Which of 9 crystals with the wurtzite structure has an elastic constant C12 of 116.7 GPa, within 2.0 GPa? The elastic constant C12 is calculated with PBE in Quantum ESPRESSO, one candidate at a time.

Earlier calculations provide the mean nearest-neighbour distance for all candidates, as shown here.

```
candidate  mean nearest-neighbour distance (Å)
AlP                                      2.382
LiI                                      2.789
InAs                                     2.671
BeO                                      1.657
BeSe                                     2.240
GaAs                                     2.488
InP                                      2.576
InN                                      2.180
BP                                       1.964
```

Earlier results for crystals with the wurtzite structure show that those with a larger mean nearest-neighbour distance mostly have a lower elastic constant C12. This trend guides the choice of candidates, and it applies only to crystals with the wurtzite structure.

Starting with LiI, the calculated elastic constant C12 is 11.8 GPa.

The next candidate, BeO, has a smaller mean nearest-neighbour distance of 1.657 Å and gives 118.1 GPa.

The search stops here, since this crystal meets the target. Total: two runs.